Finding the biaxial strain in the (100) plane that gives Pt2Se3S (Cm) a chosen in-plane stress

At what biaxial strain in the (100) plane does the in-plane stress of Pt2Se3S (Cm) reach 3.2 GPa, to within 0.3 GPa? We answer this with calculations using PBE+D3(BJ) in VASP. The choice is restricted to -1.6, -0.8, +0.8 and +1.6 %, since these are the only settings at which a run can be made.

Starting at +0.8 %, we find 1.6 GPa.

So far the value is too low. Physics gives a clear hint here: more stretching needs more tensile stress. Following that hint, we move to +1.6 % and obtain 3.2 GPa. The search is finished, since this value is close enough to 3.2 GPa. It took two runs.